# Which of the films that contain caesium has the wanted surface energy?

In this part we want to find which of 8 films that contain caesium has a surface energy of 0.185 J/m², within 0.010 J/m². The surface energy is calculated for one candidate at a time with PET-MAD-S 1.6+D3(BJ) in UPET 0.3.1.

The table below lists the mean nearest-neighbour distance of each candidate, taken from earlier calculations.

| candidate | crystal structure | film | mean nearest-neighbour distance (Å) |
|---|---|---|---|
| CsRbTiF6(11-20) | P3m1 | 12.1 Å | 2.088 |
| CsLiTeO4(100) | I-4 | 15.1 Å | 1.999 |
| CsKF2(110) | P4/mmm | 5.7 Å | 2.687 |
| Cs2SnBr6(111) | Fm-3m | 18.7 Å | 2.880 |
| CsGeBr2Cl(010) | Cm | 8.0 Å | 2.670 |
| CsRbSnF6(11-20) | P3m1 | 12.4 Å | 2.175 |
| CsLaNF(11-20) | R3m | 7.7 Å | 2.465 |
| Cs2SnI6(111) | Fm-3m | 20.0 Å | 3.131 |

For films that contain caesium, a larger mean nearest-neighbour distance usually goes along with a lower surface energy, based on earlier results. This helped us choose the next candidate. We started with Cs2SnI6(111), which gives 0.140 J/m². The result is too low. Cs2SnBr6(111), with a mean nearest-neighbour distance of 2.880 Å, is a candidate with a smaller mean nearest-neighbour distance, and it gives 0.155 J/m². Drawing a straight line through the two latest results, we expect the target near a mean nearest-neighbour distance of 2.378 Å. The closest remaining candidate is CsLaNF(11-20) at 2.465 Å, which gives 0.763 J/m². The value is above the target, so we picked CsKF2(110), which has a larger mean nearest-neighbour distance (2.687 Å). Its result is 0.189 J/m². So this is the crystal we were looking for.